Tuning the volume per atom of Al2GaB2N5 (Cm) by varying the strain along [001] under uniaxial stress

This section finds the strain along [001] under uniaxial stress that gives Al2GaB2N5 (Cm) a volume per atom of 8.57 Å³, within 0.01 Å³. All runs used PBEsol as implemented in VASP 6.6.1. Only -2, -1, 0, +1 and +2 % are available as settings for the runs.

The first run, at 0 %, gives 8.64 Å³. It is known that stretching a crystal usually gives it more volume. The result so far was too high, so the next setting was −1 %. This gave 8.60 Å³. A straight line through the last two runs reaches the target at about −1.7 %. The nearest available setting is −2 %, which gives 8.57 Å³. This meets the target within the tolerance. The search required three runs.